### WSi2 (I4/mmm): matching a target linear thermal expansion coefficient at 300 K by adjusting the pressure

Using UPET 0.3.1 with PET-OMAD-S, we search for the pressure at which WSi2 (I4/mmm) has a linear thermal expansion coefficient at 300 K of 5.92 ×10⁻⁶/K, to within 0.05 ×10⁻⁶/K. Runs can be done at 0, 2.5, 5 and 10 GPa, but not at any setting in between or beyond.

The search begins at 0 GPa, with a result of 6.92 ×10⁻⁶/K. The first run used the setting at one end of the range, and its value came out too high. That leaves only settings on one side, so the next run uses 2.5 GPa. It gives 6.65 ×10⁻⁶/K. Drawing a straight line through the last two points puts the target near 9.3 GPa, so we run at 10 GPa, the closest setting available, and get 5.94 ×10⁻⁶/K. This lies within the tolerance, and we stop here after three runs.